Finding the strain along [110] under uniaxial stress at which BN (zinc blende) reaches the wanted mean nearest-neighbour distance

We want to know at which strain along [110] under uniaxial stress the mean nearest-neighbour distance of BN (zinc blende) comes to 1.5668 Å, give or take 0.0010 Å. The calculations were done with SevenNet-0 in SevenNet. I should say that runs are possible at -3, -2, -1 and 0 % and at nothing in between.

The first run, at −2 %, gave 1.5525 Å. Up to now the value is too low. It is known that stretching a crystal usually moves its atoms apart. Following that, the search moves on to 0 %, where the result is 1.5673 Å. This result is close enough to 1.5668 Å, so no further runs are needed. The search took two runs in total. Interpolating between the runs, exactly 1.5668 Å would be reached at about −0.07 %.